The aim is to find the biaxial strain in the (10-10) plane at which SiSn3O8 (R-3) has a density of 7.03 g/cm³, within 0.02 g/cm³. The density is calculated with rigid-ion Morse in LAMMPS 22 Jul 2025. Calculations are available only at -3, -1.5, 0, +1.5 and +3 %.

We start at +1.5 %, which gives 6.77 g/cm³. The value so far is too low. Since stretching a crystal usually lowers its density, the next setting is 0 %, which gives 6.89 g/cm³.

A linear estimate from the last two runs places the target near -1.8 %. The closest setting that can be run is -1.5 %, and it gives 7.02 g/cm³. With this result inside the tolerance, the search is complete after three runs.